Which of 10 crystals that contain silver has a mean nearest-neighbour distance of 2.3796 Å, within 0.0100 Å? To answer this, we run PET-MAD-S 1.6+D3(BJ) calculations in UPET, one candidate at a time.

Each candidate comes with a known mean atomic mass, listed in the table below.

| candidate | structure | mean atomic mass (u) |
|---|---|---|
| AgBr | zinc blende | 93.9 |
| Mg2Ag4Ge2Te7S | P1 | 96.9 |
| CdAg2SiTe4 | I-42m | 108.3 |
| GaAgTe2 | I-42d | 108.2 |
| AgPO3 | Fd-3m | 37.4 |
| AgCl | wurtzite | 71.7 |
| LiAgCl2 | Pmn2_1 | 46.4 |
| ScAg2SbS4 | P2/m | 63.8 |
| Cs2InAgBr6 | Fm-3m | 96.8 |
| InAgSeS | I2_12_12_1 | 83.4 |

To choose the next candidate, I rely on earlier results for crystals that contain silver: those with a higher mean atomic mass mostly have a larger mean nearest-neighbour distance.

The search opens with CdAg2SiTe4, which gives 2.6304 Å. This is above the target, so we pick a crystal with a lower mean atomic mass next: InAgSeS, with a mean atomic mass of 83.4 u. It gives 2.5161 Å. A linear estimate from the last two results points to a mean atomic mass of about 53.7 u. LiAgCl2 comes closest among those left, with 46.4 u, and gives 2.3856 Å. The result falls within the tolerance, so this is the crystal the search is after.